**Which pressure gives SrO (CsCl type) the wanted minimum direct gap**

At which pressure does SrO (CsCl type) have a minimum direct gap of 4.147 eV, within 0.006 eV? The calculations below, done with r2SCANh in VASP, answer this. Settings other than 0, 5, 10, 15 and 20 GPa cannot be run.

I started at 15 GPa, which gives 4.052 eV. Too low. One point does not tell which way to move, so the next run is at 10 GPa and gives 4.086 eV. The linear estimate from the last two runs is about 1.0 GPa. The closest setting available is 0 GPa, giving 4.144 eV. This lies within the tolerance of the target, which ends the search.